**Finding the uniaxial strain along z that gives TiO2 (rutile) a chosen energy above the undeformed crystal**

Using PBEsol in the unnamed code, I searched for the uniaxial strain along z at which TiO2 (rutile) has an energy above the undeformed crystal of 1.9 meV/atom, with a tolerance of 0.7 meV/atom. The calculations were limited to the settings -3, -2.4, -1.8, -1.2 and -0.6 %. Any answer therefore refers to one of these values rather than to a point in between.

A first run was made at -0.6 %, and the result is 0.6 meV/atom. It is known that the energy rises as the crystal is deformed further. As the result up to this point was too low, this pointed towards -1.8 %, which gave 5.4 meV/atom. Since the target falls between the values at -1.8 % and -0.6 %, I tried -1.2 %, which lies between them, and it gives 2.4 meV/atom. The result is within the tolerance of the target, so the search finished after three runs.